# Finding a target substitution energy among indium-doped crystals that contain molybdenum

Which of these 8 indium-doped crystals that contain molybdenum has a substitution energy of 1.2 eV, to within 0.1 eV? We find out by calculating candidates one after another with r2SCAN in the unnamed plane-wave code. From earlier calculations, the candidates have the following values of change in volume per atom:

```
candidate   crystal structure                      defect  change in volume (%)
MoSi2                  P6_222  In-doped, cell of 27 atoms                  2.65
TaMoN2                    P-6  In-doped, cell of 36 atoms                  1.41
TiNb2MoSi8               C222  In-doped, cell of 24 atoms                  2.81
Mo3Sn                   Pm-3n  In-doped, cell of 32 atoms                 -0.05
CrMo3N4                 P-3m1  In-doped, cell of 32 atoms                  2.96
MoP                   WC type  In-doped, cell of 36 atoms                  2.09
ReMoTe2S2                Imm2  In-doped, cell of 24 atoms                  6.46
MoSiSn                 P3_212  In-doped, cell of 27 atoms                  0.07
```

Earlier work on indium-doped crystals that contain molybdenum gives a useful rule of thumb: larger change in volume per atom, mostly higher substitution energy. That is what steers the next pick. First up is In-doped MoSi2, with a substitution energy of 2.0 eV. The result is above target, so a smaller change in volume per atom is called for. In-doped TaMoN2 has 1.41 % and comes out at 1.9 eV. Too high. Next is In-doped MoSiSn, whose change in volume per atom is smaller at 0.07 %, and it gives -0.1 eV. Closing note on this search. The results so far, read together with the guiding rule, put the change in volume per atom of the wanted crystal between 0.07 % and 1.41 %. Among the candidates not yet tried, none has a change in volume per atom in that range. Nearest so far: 1.9 eV, for In-doped TaMoN2.